**Selection of a crystal with a chosen minimum direct gap from crystals that contain copper**

Candidates from a set of 10 crystals that contain copper are calculated in turn, with HSE06 in VASP, until one has a minimum direct gap within 0.09 eV of 1.13 eV.

Earlier calculations give the mean nearest-neighbour distance for every candidate. The values are as follows.

| candidate | structure | mean nearest-neighbour distance (Å) |
|---|---|---|
| MgCu2GeSe2S2 | C2 | 2.32 |
| Cu2SiSeS2 | Imm2 | 2.21 |
| Al2CuAgO4 | P-6m2 | 1.92 |
| Al2CuAgTe4 | P1 | 2.60 |
| CuAgBi2O4 | P-6m2 | 2.05 |
| ZnCu2SiTe4 | I-42m | 2.57 |
| SrCu2O2 | I4_1/amd | 1.97 |
| CuAgHgGeS4 | I-4 | 2.33 |
| CuAgHgSiS4 | I-4 | 2.27 |
| Sc2CuAgO4 | P-6m2 | 2.00 |

For crystals that contain copper, earlier results indicate that the minimum direct gap is mostly smaller where the mean nearest-neighbour distance is larger. This serves as a guide.

Cu2SiSeS2 is calculated first and gives a minimum direct gap of 1.41 eV. The value lies above the target. Next comes CuAgHgSiS4, which has a larger mean nearest-neighbour distance, namely 2.27 Å, and gives 1.57 eV. The rule of thumb fails for CuAgHgSiS4, whose result moved away from the target. The mean nearest-neighbour distance is therefore only a partial guide, and the search continues. Since the value is too high, the search moves to a larger mean nearest-neighbour distance. CuAgHgGeS4, with 2.33 Å, gives 1.16 eV. The target was 1.13 eV. This crystal meets it within the tolerance, so the search stops here.